**Density of ZnTe (wurtzite) as a function of biaxial strain in the (0001) plane**

At which biaxial strain in the (0001) plane does the density of ZnTe (wurtzite) reach 5.732 g/cm³, to within 0.020 g/cm³? Calculations with PET-MAD-S 1.6 in UPET answer this. The available settings are -3.6, -2.4, -1.2 and 0 %, and no others.

Starting at 0 %, the value comes out at 5.618 g/cm³.

-1.2 % is tried next because the value so far is too low and stretching a crystal usually lowers its density. The result is 5.719 g/cm³. That meets the target of 5.732 g/cm³ within the tolerance, so no further runs are needed.